A screen of crystals of the CdI2 type for a chosen Debye temperature

We screened 11 crystals of the CdI2 type for a Debye temperature of 125.5 K, within 9.0 K, by calculating one candidate at a time with PET-OMAD-S in UPET.

For each candidate, the mean nearest-neighbour distance had been obtained in earlier calculations. These values are shown below.

| candidate | mean nearest-neighbour distance (Å) |
|---|---|
| NbRe2 | 2.70 |
| CaGe2 | 2.69 |
| CaSi2 | 2.58 |
| SrSi2 | 2.64 |
| LiCu2 | 2.54 |
| SrGe2 | 2.75 |
| SrPb2 | 3.18 |
| PtRu2 | 2.61 |
| Ta2Mo | 2.75 |
| BaGe2 | 2.82 |
| PtTe2 | 2.70 |

Previous results on crystals of the CdI2 type showed the mean nearest-neighbour distance and the Debye temperature mostly moving in opposite directions, those with a larger mean nearest-neighbour distance having a lower Debye temperature. This guided the search.

First, 333.2 K was obtained for LiCu2.

To lower the result, we selected BaGe2, whose mean nearest-neighbour distance of 2.82 Å was larger, and obtained 242.8 K.

A linear estimate based on the last two results gave a mean nearest-neighbour distance of about 3.18 Å. The candidate SrPb2, with 3.18 Å, was closest and resulted in 124.6 K.

This crystal was accordingly the one sought, and no further candidates were examined after three runs.